Which of 10 crystals that contain sodium has a band gap of 3.32 eV within 0.06 eV? To answer this, candidates were calculated one after another using r2SCAN as implemented in the unnamed code.

The mean atomic mass of each candidate is already known and is listed below.

```
candidate	mean atomic mass (u)
Na2BiSbO4 (C2)	55.09
Na2CO3 (P6_3/mmc)	17.66
NaNbO3 (R3c)	32.78
NaLi3C2O6 (P-3m1)	13.65
Na2TaNbO6 (R3)	41.58
NaLiCO3 (P6_3/mmc)	14.99
NaTaO3 (cubic perovskite)	50.39
Na3LiC2O6 (P-6m2)	16.33
NaAlO2 (P4_12_12)	20.49
NaIO3 (P6_3)	39.58
```

Among crystals that contain sodium, a higher mean atomic mass has in earlier results mostly gone with a smaller band gap. The selection of candidates was guided accordingly.

The first candidate is NaTaO3, for which the band gap comes out at 2.81 eV. This is too low, so a crystal with a lower mean atomic mass was chosen next: Na2TaNbO6, with a mean atomic mass of 41.58 u. It gives 3.29 eV. This crystal is therefore the one sought, and the search ends here.